The goal is a minimum optical phonon frequency of 80.1 cm⁻¹ for SiGe (Amm2), within 0.5 cm⁻¹. We vary the biaxial strain in the (100) plane and calculate with PBE in GPAW 26.7.0. Calculations are available only at -1.2, 0, +1.2 and +2.4 %.

The first run, at +1.2 %, gives 77.3 cm⁻¹. This is too low. One run does not show which way to go. A second run at +2.4 % gives 79.8 cm⁻¹. This is within the tolerance of the target, so the search stops.